### Matching a target mean nearest-neighbour distance of Mg3ZnO4 (Pmm2) through adjustment of the biaxial strain in the (010) plane

The aim is to determine the biaxial strain in the (010) plane at which the mean nearest-neighbour distance of Mg3ZnO4 (Pmm2) reaches 1.9912 Å to within 0.0030 Å. The question is addressed through calculations with PBEsol in VASP 6.6.1. Runs were possible at -1.5, -0.75, 0, +0.75 and +1.5 % only, and the discussion below is confined to these settings.

As a starting point, the calculation at 0 % gives 2.0067 Å.

At -1.5 %, the calculation gives 1.9768 Å. This setting was selected because the preceding value was too high and because stretching a crystal usually moves its atoms apart.

Drawing a straight line through the two most recent results, the target would be met at approximately -0.78 %. The calculation is therefore made at -0.75 %, the nearest available setting, and gives 1.9918 Å.

The result agrees with the target of 1.9912 Å to within the tolerance, so no further runs are required.